The question is which biaxial strain in the (10-10) plane gives CuCSN (P6_3mc) a maximum zone-centre phonon frequency without LO shift of 2200.95 cm⁻¹, within 1.00 cm⁻¹. It was answered by calculations with r2SCAN in the unnamed code. Calculations are available only at the following settings: -1, -0.5, 0, +0.5 and +1 %.

The first run, at 0 %, gives 2207.01 cm⁻¹. The value is above the target. With only one point the direction is not yet known, so we tried +0.5 % next and got 2201.27 cm⁻¹. At +0.5 % the result is 2201.27 cm⁻¹, close enough to 2200.95 cm⁻¹. The search took two runs.